We want the share of As replaced by P at which GaInAs2 (R3m) has a mean nearest-neighbour distance of 2.538 Å, with a tolerance of 0.005 Å. Each run is a MACE-MPA-0 calculation in MACE 0.3.16. Only the following settings can be used in a run: 0, 16.7, 66.7, 83.3 and 100 %.

At 16.7 %, the first run gives 2.523 Å.
The value is below the target. With only one run we cannot tell which way to move, so we try 0 %. The result is 2.540 Å.
This is within the tolerance, so the search ends.